### Transverse speed of sound as a selection criterion within crystals of space group P-4m2

The aim is to find, among 8 crystals of space group P-4m2, a crystal whose transverse speed of sound is 2.28 km/s to within 0.03 km/s. The transverse speed of sound was computed with r2SCAN in the unnamed code, one candidate at a time.

The table below gives the volume per atom for each candidate, as obtained in earlier calculations.

| candidate | volume per atom (Å³) |
|---|---|
| MgCdTe2 | 34.5 |
| In2SbP | 30.2 |
| V2Fe2BiSb | 16.4 |
| ZnSiP2 | 18.9 |
| Gd2O3 | 16.3 |
| MgCdS2 | 24.0 |
| Sc2PdPtSb2 | 21.3 |
| MgCdSe2 | 27.5 |

In earlier results for crystals of space group P-4m2, the volume per atom and the transverse speed of sound mostly move in opposite directions, so that a larger volume per atom goes with a lower transverse speed of sound. We use this to pick candidates.

For the first candidate, MgCdTe2, the calculation yields a transverse speed of sound of 1.71 km/s. This is below the target, so we turned to In2SbP, whose volume per atom of 30.2 Å³ is smaller. Its result is 2.26 km/s. This crystal satisfies the target of 2.28 km/s, which ends the search.